Choosing the biaxial strain in the (001) plane for ScOF (P2_1/c) to reach a set band gap

The target is a band gap of 4.407 eV for ScOF (P2_1/c), to within 0.007 eV. Runs with LDA in CP2K at different values of the biaxial strain in the (001) plane are used to locate it. Before these calculations, all structures were relaxed with r2SCAN. The available settings for this search are -1, 0, +1 and +2 %, so the answer has to be taken from these alone.

The initial setting is +1 %, and it gives 4.330 eV. The first value is too low. A run at -1 % is needed to establish the direction, and it gives 4.423 eV. Since the results at -1 % and +1 % bracket the target, we try 0 %, which lies in between, and obtain 4.406 eV. The search is therefore complete after three runs.

The table below lists all runs described above, in the order in which they were made.

```
strain (%),band gap (eV)
1,4.330
-1,4.423
0,4.406
```